The aim is to find the biaxial strain in the (0001) plane at which the minimum direct gap of WS2 (P6_3/mmc) reaches 1.56 eV, within 0.01 eV. This is determined by calculations with LDA in FLEUR. All calculations were performed on structures that had been relaxed beforehand with r2SCAN+D3(BJ). Runs can be carried out at -0.75, 0, +0.75 and +1.5 % only.

At +0.75 %, the starting point, the calculation returns 1.65 eV. The result lies above the target. To establish which way the value moves, a further run is made at 0 %. It yields 1.75 eV. From the last two points, a linear estimate puts the target at roughly +1.42 %. Using +1.5 %, the nearest available setting, the calculation gives 1.56 eV. This value agrees with the target of 1.56 eV within the tolerance, so no further run is required.